Calculations with PBE+D3(BJ), run in VASP 6.6.1, are used here to find the strain along [11-20] under uniaxial stress that brings the density of HfSe2 (CdI2 type) to 7.62 g/cm³ within 0.01 g/cm³. The search is confined to -1.6, -0.8, 0, +0.8 and +1.6 %, as these are the only settings at which runs can be made.

At 0 %, the starting point, the result is 7.69 g/cm³.

The result so far is too high, and physics points the way: stretching a crystal usually lowers its density. Moving accordingly to +1.6 % gives 7.62 g/cm³. This lands close enough to the target of 7.62 g/cm³, and the search stops there.